This record covers a search among 13 crystals that contain magnesium for an electron mean free path at 300 K of 3.90 nm within 0.90 nm. The electron mean free path at 300 K of each candidate was calculated individually, using PBEsol in the unnamed plane-wave code. Earlier calculations had given the following values of Drude plasma energy for the candidates.

```
candidate             Drude plasma energy (eV)
MgAg3 (Cu3Au type)                         8.6
BaMgIn3 (I-4m2)                            3.9
SrMg2InGe (I4mm)                           4.2
LaMg2 (cubic Laves)                        3.5
MgZr2Ti (P4/mmm)                           3.7
LaMg (CsCl type)                           3.8
MgAg (CsCl type)                           8.5
Mg2Ni3P (R-3m)                             4.9
SrMg2InSn (I4mm)                           4.1
Mg2Cd (antifluorite)                       7.2
Mg2Zn (antifluorite)                       7.4
LaMg2Ge2 (P-3m1)                           4.2
MgPt2W (P4/mmm)                            6.0
```

The candidates were ordered using a trend found in earlier results for crystals that contain magnesium: those with a higher Drude plasma energy mostly had a longer electron mean free path at 300 K.

The search started with Mg2Ni3P, which gave 7.54 nm. With the result too high, the search moved to a lower Drude plasma energy: SrMg2InSn (4.1 eV), which gave 17.03 nm. For SrMg2InSn, the value went the wrong way despite the Drude plasma energy. Other factors evidently played a part, and the search went on. Since the value exceeded the target, LaMg2 was chosen for its lower Drude plasma energy of 3.5 eV. The result was 2.73 nm. The last two results, joined by a straight line, indicated a Drude plasma energy of roughly 3.5 eV. The next candidate was MgZr2Ti (3.7 eV), giving 3.78 nm. This crystal fulfilled the target, 3.90 nm, and the search ended after four runs.